The aim was to identify which of 9 crystals that contain arsenic had a minimum optical phonon frequency of 91.45 cm⁻¹ within 2.00 cm⁻¹. Candidates were calculated one after the other with r2SCAN in VASP 6.6.1.

Earlier calculations had provided the volume per atom for every candidate, as summarised in the following table.

| candidate | volume per atom (Å³) |
|---|---|
| Ga2InAsP2 (P3m1) | 22.92 |
| Al4AsP3 (Amm2) | 21.05 |
| Al2GaSb2As (P3m1) | 27.02 |
| InBAs2 (P-4m2) | 20.34 |
| Ga4SbAs2P (P-42m) | 23.53 |
| InBAsP (Pmm2) | 19.03 |
| NiAs2 (fluorite) | 16.40 |
| Cs4CdAsP (R3m) | 47.15 |
| Al3SbAsP (Cm) | 24.06 |

For crystals that contain arsenic, earlier results indicated that the minimum optical phonon frequency was mostly lower when the volume per atom was larger. The choice of candidates followed this trend. First, 50.94 cm⁻¹ was obtained for Al2GaSb2As. The result fell short of the target, so a candidate with a smaller volume per atom was calculated next. For InBAsP, with 19.03 Å³, the result was 92.27 cm⁻¹. The result met the target of 91.45 cm⁻¹ within the tolerance, and this crystal was taken as the one sought.